We look for the pressure that brings the lattice parameter c of SrSn2PbO6 (P-6m2) to 5.4190 Å. A deviation of 0.0040 Å is allowed. The method is r2SCAN, in VASP. We can run the calculation at 0, 1.5, 3 and 6 GPa only.

We begin at 0 GPa and get 5.4405 Å.
At this point the value is too high. The next setting follows from a known fact: pressure usually shortens the lattice parameters. So we take 1.5 GPa. This gives 5.4184 Å.
The value lies within the tolerance, so we stop.